Among 12 crystals of space group C222, a crystal with a density of 7.461 g/cm³ ± 0.100 g/cm³ is sought. Candidates are calculated one after another using VASP 6.6.1 at the PBE level. For guidance, the mean atomic mass of every candidate, known in advance, is tabulated below.

| candidate | mean atomic mass (u) |
|---|---|
| TiSn3O8 | 44.3 |
| Al6Sb4AsP | 62.9 |
| CuPdSn8 | 112.0 |
| Ge2SnO6 | 40.0 |
| ZrHf2TiS8 | 62.7 |
| Zr2HfTiO8 | 44.7 |
| AuHgSn8 | 134.7 |
| ZrHf2TiSe8 | 94.0 |
| MgZn8CuO10 | 38.5 |
| Cd10TeSe8S | 95.8 |
| ZrHf2TiO8 | 52.0 |
| Ga6P5N | 48.9 |

Earlier results for crystals of space group C222 show that those with a higher mean atomic mass mostly have a higher density. This is used to guide the choice of candidates.

A first calculation for TiSn3O8 gave a density of 5.392 g/cm³. As the last result is too low, ZrHf2TiSe8, with a higher mean atomic mass (94.0 u), was calculated next and gave 5.982 g/cm³. Being below the target, the result points to a higher mean atomic mass. For AuHgSn8 (mean atomic mass 134.7 u), the calculation gave 8.195 g/cm³. Joining the last two results by a straight line, the target corresponds to a mean atomic mass of approximately 121.2 u. The calculation for CuPdSn8, the nearest remaining candidate at 112.0 u, gave 7.496 g/cm³. With this result inside the tolerance, the search among the crystals was concluded after four runs.